## Worked example: finding the biaxial strain in the (001) plane at which SrTl2PbI6 (C2/m) reaches a chosen volume per atom

We want the biaxial strain in the (001) plane that brings the volume per atom of SrTl2PbI6 (C2/m) to 42.2 Å³, with a tolerance of 0.1 Å³. To find it, we run calculations with PET-MAD-S 1.6 in UPET at several settings. For this exercise, a calculation can be done at -4.5, -3, -1.5 and 0 %, but not in between or beyond these values.

We start at 0 %. The result is 43.0 Å³. The value so far is too high. Since stretching a crystal usually gives it more volume, the next setting should be −1.5 %. It gives 42.2 Å³. This is within the tolerance, so the search ends here.